### Finding the biaxial strain in the (001) plane that gives MgCd2HgSe4 (I-42m) a chosen maximum zone-centre phonon frequency without LO shift

The question is at which biaxial strain in the (001) plane the maximum zone-centre phonon frequency without LO shift of MgCd2HgSe4 (I-42m) reaches 292.98 cm⁻¹, within 1.00 cm⁻¹. Calculations with PBEsol in the unnamed plane-wave code are used to answer it. The accessible settings are limited to -2.4, -1.2, 0, +1.2 and +2.4 %.

The initial run is made at +1.2 % and gives 271.56 cm⁻¹. The target lies above this value. A second run at +2.4 % is needed to see which way the value moves. It returns 264.39 cm⁻¹. Drawing a straight line through the two latest points places the target near -2.4 %. The run is made at -2.4 %, the nearest available setting, and gives 292.60 cm⁻¹. This lies within the tolerance of the target, and the search ends.

The table below lists all runs described above. They appear in the order in which they were made.

| strain (%) | max. phonon at Γ, no LO shift (cm⁻¹) |
|---|---|
| 1.2 | 271.56 |
| 2.4 | 264.39 |
| -2.4 | 292.60 |